**Dependence of the transverse strain of KCdSb (P4/nmm) on strain along [110] under uniaxial stress**

For KCdSb (P4/nmm), the aim is a transverse strain of -0.221 % within 0.050 %, reached by varying the strain along [110] under uniaxial stress. The runs use SevenNet-0+D3(BJ) in SevenNet 0.13.0. Runs can be carried out at -1.5, -0.75, +0.75 and +1.5 %, and at no other setting.

The opening run is made at -1.5 % and gives 0.500 %. The value obtained so far is too high. Since a crystal that is stretched in one direction usually shrinks across it, the next run uses +0.75 %, which gives -0.244 %. This meets the target: at +0.75 %, the value is -0.244 %. The search took two runs. Between the calculated points, the exact target of -0.221 % corresponds to roughly +0.680 %.